### Finding the biaxial strain in the (110) plane that gives CsCl (CsCl type) a chosen band gap

This section searches for the biaxial strain in the (110) plane that gives CsCl (CsCl type) a band gap of 7.394 eV, within 0.005 eV, using G0W0@PBE in ABINIT 10.8.3. We did not relax the structures with the same method: that step was done with PBE. Calculations are available only at the following settings: -0.75, 0, +0.75 and +1.5 %.

At 0 %, the first calculation gives 7.482 eV. The value is too high. With only one run we cannot tell the direction, so we try -0.75 % next and get 7.499 eV. The result moved away from the target. A run on the other side, at +1.5 %, gives 7.392 eV. The result is within the tolerance, which ends the search. Interpolating between the runs, the value would be exactly 7.394 eV at about +1.467 %.

Here is the full list of runs, kept in the same order as they were made.

```
strain (%)  band gap (eV)
0                   7.482
-0.75               7.499
1.5                 7.392
```